# Adjusting the strain along [110] under uniaxial stress to set the volume per atom of SrC2 (I4/mmm)

For SrC2 (I4/mmm), the aim was to find the strain along [110] under uniaxial stress at which the volume per atom came to 18.46 Å³, to within 0.04 Å³. This was done by calculations with PBEsol, using SIESTA 5.4.2. No settings other than -3, -1.5, 0, +1.5 and +3 % could be used for the runs.

The first run, at 0 %, gave 18.67 Å³.

The current result was too high. As stretching a crystal usually gives it more volume, the setting was moved to -1.5 %, where the value came out at 18.48 Å³.

Since the value was within the tolerance, the search concluded, having required two runs in all.